The question is which biaxial strain in the (0001) plane gives Ta3AlC2 (P6_3/mmc) a mean nearest-neighbour distance of 2.3181 Å, within a tolerance of 0.0010 Å. Each step is a calculation with r2SCAN, carried out in GPAW 26.7.0. Because runs can only be performed at 0, +1.2, +2.4 and +3.6 %, the question comes down to choosing among these settings.

At 0 %, the opening run comes out at 2.3023 Å.
It is known that stretching a crystal usually moves its atoms apart. Since the value found so far is too low, the search shifts accordingly to +2.4 %, where the result is 2.3177 Å.
With that, the target of 2.3181 Å is met within the tolerance, and two runs turned out to be enough.